Target: a minimum direct gap of 1.34 eV, tolerance 0.10 eV, among 10 crystals of two elements. The calculations use r2SCAN+D3(BJ) in GPAW and treat one candidate at a time. These calculations use structures relaxed earlier with PBE+D3(BJ).

For every candidate, the mean atomic mass is known in advance:

```
candidate       mean atomic mass (u)
As2Se3 (C2/m)                     77
BiI (C2/m)                       168
Bi2Te3 (R-3m)                    160
Bi2S3 (C2/m)                     103
In2Te3 (Imm2)                    122
GeO2 (I4/m)                       35
GeC (P6_3mc)                      42
SiS2 (Ibam)                       31
GaS (R3m)                         51
BaSe2 (I4/mmm)                    98
```

For crystals of two elements, earlier results link a higher mean atomic mass to a smaller minimum direct gap in most cases. The search uses this to pick candidates.

The candidate GaS goes first and gives 2.14 eV. That is too high, so the next candidate has a higher mean atomic mass: BaSe2, at 98 u. It gives 1.36 eV. This is the crystal sought. The search takes two runs in all.